Using VASP with N12, we change the share of Al replaced by In for AlN (zinc blende) until its mean nearest-neighbour distance lies within 0.01 Å of 1.99 Å. The available settings are 0, 25, 50, 75 and 100 %, and no others.

The first run, at 50 %, gives 1.96 Å. The result is below the target, and the direction to move is not yet known. A run at 25 % gives 1.92 Å. From a straight line through the last two points, the target lies at about 69 %. At 75 %, the nearest available setting, the run gives 1.99 Å. That meets the target 1.99 Å within the tolerance. Search complete after three runs.